Problem: which of the 12 crystals that contain strontium has a volume per atom of 12.560 Å³, to within 1.000 Å³? The volume per atom is calculated with PET-OMat-S in UPET 0.3.1, one candidate at a time. The table gives the known mean atomic mass of each candidate.

| candidate | structure | mean atomic mass (u) |
|---|---|---|
| Sr2Zr2Sb3Cl3 | Amm2 | 82.9 |
| SrSi6N8 | Imm2 | 24.5 |
| SrHfBi6 | P4/mmm | 190.0 |
| SrPtS2O | Cmcm | 72.6 |
| SrCrO3 | cubic perovskite | 37.5 |
| Rb2SrPbBr6 | P2_1/c | 94.5 |
| SrEuGe4 | I-4m2 | 88.4 |
| SrZrAl8 | C2/m | 39.5 |
| RbKSr6 | P-6m2 | 81.3 |
| Sr3As2 | R-3c | 82.5 |
| BaSrHf2O6 | Fm-3m | 67.8 |
| BaSrPCl | P4/mmm | 72.8 |

For crystals that contain strontium, earlier results show the volume per atom is mostly larger where the mean atomic mass is higher. That points the way.

Starting with SrHfBi6, the calculated volume per atom is 30.642 Å³.

Too high, so Rb2SrPbBr6 is tried next, with its lower mean atomic mass of 94.5 u. Result: 40.016 Å³.

The result for Rb2SrPbBr6 moved away from the target, against the rule of thumb, so the mean atomic mass is not all that counts. The search continues. Since the value exceeds the target, we choose a lower mean atomic mass: SrSi6N8 (24.5 u), which gives 12.011 Å³.

The result agrees with the target of 12.560 Å³ within the tolerance, so this is the crystal sought.